We want to find the pressure at which ZrTiS4 (P-4m2) has a lattice parameter a of 4.190 Å, allowing 0.007 Å either way. Each run is a calculation with LDA in GPAW. Runs are available at 0, 4, 8, 12 and 16 GPa and at no other settings.

Our starting point is 0 GPa, which gives 4.236 Å. The value so far is too high. We know that pressure usually shortens the lattice parameters, so the next setting to try is 8 GPa. It gives 4.153 Å. A linear estimate from the last two runs points to about 4.4 GPa. The nearest setting available is 4 GPa, and there the result is 4.192 Å. This result is close enough to the target, so the search stops after three runs.